### Determination of the strain along [1-100] under uniaxial stress required for a target mean nearest-neighbour distance in Si2Ge (P-3m1)

For Si2Ge (P-3m1), the strain along [1-100] under uniaxial stress required to bring the mean nearest-neighbour distance to 2.370 Å, within 0.001 Å, was established by a series of PBEsol calculations with GPAW 26.7.0. The available settings are restricted to -2.4, -1.2, 0, +1.2 and +2.4 %.

At 0 %, a value of 2.366 Å was obtained. The value obtained so far was too low. Since stretching a crystal usually moves its atoms apart, the search moved to +1.2 %, which gave 2.368 Å.

The target is reached at about +2.4 % according to a straight line through the last two results. At +2.4 %, the closest available setting, 2.370 Å was found. The deviation from the target of 2.370 Å is smaller than the tolerance, and the search was stopped at this point.